For KBrO3 (R3m), the biaxial strain in the (0001) plane is varied until the effective electron mass is within 0.006 mₑ of 0.990 mₑ. The runs use GLLB-SC in GPAW 26.7.0. Geometries come from a prior relaxation with PBE. The available settings are limited to -3, -2, -1 and 0 %.

The search begins at 0 %, which gives 0.916 mₑ. Starting from an extreme setting gave a value that is too low. That leaves settings on one side only, and the next run, with -1 %, gives 0.950 mₑ. The last two runs define a straight line that meets the target at about -2.2 %. Running at the nearest available setting, -2 %, gives 0.989 mₑ. The result lies close enough to the target of 0.990 mₑ, so no further run is needed.